Finding the pressure that gives Ga2O3 (R-3c) the wanted minimum direct gap

The task here is to find the pressure at which Ga2O3 (R-3c) has a minimum direct gap of 4.94 eV, allowing 0.03 eV either way. The calculations use HSE06@PBE in GPAW. The crystal structures used here had already been relaxed with PBEsol. I can only run the calculation at the following settings: 0, 3, 6 and 12 GPa.

I start with a run at 0 GPa and obtain 4.61 eV. At the extreme setting I started from, the result was too low. With just one direction left open, 3 GPa is next, and it gives 4.78 eV.

A straight line through the last two runs reaches the target at about 5.8 GPa. The nearest setting available is 6 GPa, which gives 4.93 eV. The result is close enough to the target, so I end the search after three runs.